# How the biaxial strain in the (001) plane must be set to reach the wanted density in InAlN2 (Cm)

Task: determine the biaxial strain in the (001) plane for which the density of InAlN2 (Cm) equals 5.415 g/cm³ to within 0.007 g/cm³, using PBEsol calculations in the unnamed plane-wave code. The runs are restricted to -0.75, 0, +0.75 and +1.5 %, and no other settings are available.

At 0 % the result is 5.510 g/cm³. The current result is too high. Given that stretching a crystal usually lowers its density, +0.75 % is the sensible next choice, and it yields 5.463 g/cm³. A straight line through the two latest results meets the target near +1.52 %, so the next run is at +1.5 %: 5.418 g/cm³. The result agrees with the target of 5.415 g/cm³ within the tolerance, so no further runs are needed.